Finding the biaxial strain in the (0001) plane at which CdSe (wurtzite) reaches a target strain normal to the plane

At which biaxial strain in the (0001) plane does the strain normal to the plane of CdSe (wurtzite) reach −0.934 %, within 0.200 %? This question is answered by calculations with PBE in VASP. Calculations can be carried out only at the following settings: -2.4, -1.2, +1.2 and +2.4 %.

Starting at −1.2 %, the value comes out as 1.024 %. Because the current value is too high and a crystal that is stretched in a plane usually gets thinner across it, the setting is moved accordingly. The run at +2.4 % gives −1.988 %. A linear estimate from the last two runs places the target near +1.1 %. We therefore run at +1.2 %, the closest setting available, and obtain −1.002 %. With this value the target of −0.934 % is met within the tolerance, and the search is finished.